Search over number of layers for a chosen band gap of MoS2 (R3m)

The band gap of MoS2 (R3m) depends on the number of layers. The aim is a value of 2.4 eV, within 0.1 eV. The runs use HSE06 in VASP. The crystal structures had been relaxed with PBE+D3(BJ) before these calculations. Calculations are available only at 1, 2, 3 and 5 layers.

Run 1 is at 5 layers and gives 1.3 eV. A value that is too low came from the first run. That run used a setting at the end of the range. The remaining candidates all lie on one side. 3 layers comes next. The result is 1.6 eV. The direction is right, the step too short. The next setting is 1 layer. It yields 2.4 eV. The target of 2.4 eV is reached within the tolerance. The search ends after three runs.